Which of 14 films that contain indium has a surface energy of 1.112 J/m², within 0.040 J/m², is determined by calculating the surface energy for one candidate at a time with PET-OMat-S in UPET 0.3.1. The table below lists the mean nearest-neighbour distance of each candidate, taken from earlier calculations.

```
candidate           crystal structure    film  mean nearest-neighbour distance (Å)
GaIn2Sb2As(100)                  Imm2   8.9 Å                                 2.63
AlInO3(11-20)                     R3c   5.2 Å                                 1.93
Al2GaInTe3Se(010)                Immm  14.6 Å                                 2.84
In2AsP(11-20)                    P3m1   8.6 Å                                 2.58
Al2In3As4P(010)                    Cm   6.3 Å                                 2.49
GaInAsP(11-20)                    R3m  10.4 Å                                 2.44
SrGa2In2(010)                    Imm2   4.9 Å                                 2.86
AlInBi2(11-20)                   R-3m   4.3 Å                                 2.85
YScInN3(010)                     Imm2   9.4 Å                                 2.28
Al2GaIn2Sb5(11-20)                R3m   9.0 Å                                 2.74
GaInAsN(11-20)                   P3m1   3.8 Å                                 2.05
LiIn2(0001)                 CdI2 type  14.4 Å                                 3.04
GaIn2N3(11-20)                   P3m1   5.1 Å                                 2.00
InI(001)                         Cmcm   7.0 Å                                 3.20
```

Earlier results for films that contain indium show that those with a larger mean nearest-neighbour distance mostly have a lower surface energy. For films that contain indium, this is used to guide the choice.

For In2AsP(11-20), the first candidate, a surface energy of 0.435 J/m² is obtained.

As the last value lies below the target, AlInO3(11-20), with a smaller mean nearest-neighbour distance of 1.93 Å, follows. It yields 1.089 J/m².

The target of 1.112 J/m² is met, so this is the crystal that was looked for.